To find an electron affinity of 1.4 eV, within 0.1 eV, among 8 films that contain potassium, we calculate the electron affinity of single candidates in turn, with LDA in VASP 6.6.1. We start from values of band gap that were already calculated for every candidate:

| candidate | crystal structure | film | band gap (eV) |
|---|---|---|---|
| KLiNb2O6(0001) | – | 9 Å, K at the surface | 3.2 |
| CsKO(110) | half-Heusler | 4.7 Å | 1.1 |
| K2PtS2(010) | Immm | 13.7 Å | 0.6 |
| KMo3S3(0001) | P6_3/m | 8.8 Å | 0.2 |
| K2Se3(110) | Cmc2_1 | 6.0 Å | 1.3 |
| K3Sb(110) | Fm-3m | 14.5 Å | 0.4 |
| K2BrCl(11-20) | R-3m | 8.8 Å | 4.1 |
| KNaH2(110) | P4/mmm | 10.3 Å | 2.5 |

For films that contain potassium, earlier results suggest that band gap and electron affinity mostly move in opposite directions. A candidate with a larger band gap is therefore likely to have a smaller electron affinity, and we choose accordingly. Our first candidate, K2PtS2(010), has an electron affinity of 3.7 eV. This is too high, so we turn to a crystal with a larger band gap: KLiNb2O6(0001), whose band gap is 3.2 eV. It gives 0.5 eV. Joining the last two results by a straight line, we expect the target at a band gap near 2.5 eV. The closest remaining candidate is KNaH2(110) (2.5 eV), which gives 1.4 eV. The search is finished, since this crystal comes close enough to 1.4 eV. It took three runs.